For Zr2WMoS8 (P3m1), which strain along [1-100] under uniaxial stress gives a transverse strain of -0.183 % within 0.040 %? Calculations with PBE+D3(BJ) in VASP answer this. The calculations cover -1.5, -0.75, +0.75 and +1.5 %. No other settings are available.

First run, at +1.5 %: -0.359 %. It is known that a crystal that is stretched in one direction usually shrinks across it. The value is too low, so +0.75 % is the next setting. It gives -0.189 %. This falls within the tolerance, and the search is done.